This work finds, by PBE+D3(BJ) calculations with VASP, the biaxial strain in the (0001) plane for which the volume per atom of NbW3SeS7 (P3m1) equals 18.097 Å³ to within 0.060 Å³. We considered exclusively the values -1, 0, +1 and +2 %.

A first calculation at 0 % returns 17.966 Å³. Physical reasoning sets the next step: stretching a crystal usually gives it more volume. As the value is too low, the search continues at +2 % and obtains 18.582 Å³.

The results at 0 % and +2 % bracket the target. At +1 %, between them, the value is 18.273 Å³. The search ends without a match. Results for 0 % and +1 %, which are adjacent settings, bracket the target of 18.097 Å³, but both fall outside the tolerance. Of the two, 0 % comes closest at 17.966 Å³. Linear interpolation places the target near +0.4 %.